Which of these 14 films with (11-20) faces that contain nitrogen has a minimum direct gap of 2.6 eV, within 0.1 eV? I calculated the minimum direct gap one candidate at a time with PBEsol in the unnamed plane-wave code. Earlier calculations give the mean nearest-neighbour distance of every candidate, listed below.

```
candidate	crystal structure	film	mean nearest-neighbour distance (Å)
MgCN2(11-20)	P6_3/mmc	6.5 Å	1.44
Ga2AsN(11-20)	R3m	7.1 Å	2.04
ScAl2InN4(11-20)	P3m1	5.0 Å	1.91
GaAlN2(11-20)	R3m	7.8 Å	1.86
Al2InAsN2(11-20)	P3m1	3.5 Å	1.94
GaInSbN(11-20)	R3m	3.9 Å	2.09
ZrZnN2(11-20)	P3m1	9.8 Å	1.96
In5As3N2(11-20)	R3m	7.9 Å	2.32
Y2GaInN4(11-20)	R-3m	6.7 Å	2.10
Ga2PN(11-20)	P3m1	7.0 Å	2.00
AlBN2(11-20)	R3m	8.5 Å	1.59
Al3GaP2N2(11-20)	P3m1	5.2 Å	2.03
MgSiN2(11-20)	P3m1	6.2 Å	1.76
ScAl2B3N6(11-20)	–	8 Å, Sc at the surface	1.61
```

The choice leans on earlier results for films with (11-20) faces that contain nitrogen, where a larger mean nearest-neighbour distance has mostly meant a smaller minimum direct gap.

The first run is for Al2InAsN2(11-20): 1.9 eV. Too low. Going to a smaller mean nearest-neighbour distance, I picked MgSiN2(11-20) (1.76 Å), which gives 1.9 eV. That's too low, so next is a crystal with a smaller mean nearest-neighbour distance: AlBN2(11-20), at 1.59 Å. It gives 2.6 eV. That is the one. Finished after three runs.